This section seeks, among 16 films that contain zinc, one whose surface energy is 0.296 J/m² within 0.050 J/m². Each candidate is calculated in turn with LDA in VASP.

Earlier calculations give the mean nearest-neighbour distance of each candidate, as listed below.

| candidate | crystal structure | film | mean nearest-neighbour distance (Å) |
|---|---|---|---|
| Zn5TeSe4(11-20) | R3m | 6.0 Å | 2.392 |
| ZnGaNiBi(11-20) | P3m1 | 4.1 Å | 2.375 |
| ZnSiN2(11-20) | R3m | 7.6 Å | 1.749 |
| ZnCd2Hg3Te6(010) | Cm | 13.5 Å | 2.691 |
| ZnSe(110) | zinc blende | 5.9 Å | 2.372 |
| TiZnMoO6(010) | Cm | 7.3 Å | 1.800 |
| Zn2CdTe3(11-20) | P3m1 | 6.5 Å | 2.596 |
| LiZnSb(11-20) | P6_3mc | 4.3 Å | 2.582 |
| ZnTe(11-20) | wurtzite | 4.2 Å | 2.527 |
| MgZn2O3(11-20) | P3m1 | 6.4 Å | 1.882 |
| MgZnO2(110) | P4/mmm | 6.3 Å | 2.084 |
| Zn4CdSe5(100) | I-4m2 | 4.0 Å | 2.364 |
| MnZn2Ni(110) | P4/mmm | 7.4 Å | 2.432 |
| InGaZnO4(11-20) | R3m | 4.9 Å | 1.918 |
| Zn4SeS3(11-20) | P3m1 | 3.8 Å | 2.233 |
| ZnCdHgS3(010) | Imm2 | 4.0 Å | 2.331 |

For films that contain zinc, earlier results indicate that a larger mean nearest-neighbour distance usually comes with a lower surface energy. The search uses this as a guide.

1. A first calculation for ZnTe(11-20) yields 0.352 J/m².
2. Since the value is too high, a crystal with a larger mean nearest-neighbour distance is chosen next. This is LiZnSb(11-20), with 2.582 Å, and it gives 0.658 J/m².
3. With LiZnSb(11-20), the result departs from the target rather than approaching it, so mean nearest-neighbour distance does not account for everything. The search proceeds. With the value too high, ZnCd2Hg3Te6(010) follows, having a larger mean nearest-neighbour distance of 2.691 Å. It gives 0.276 J/m².

Since the result is close enough to the target of 0.296 J/m², this is the crystal sought, found after three runs.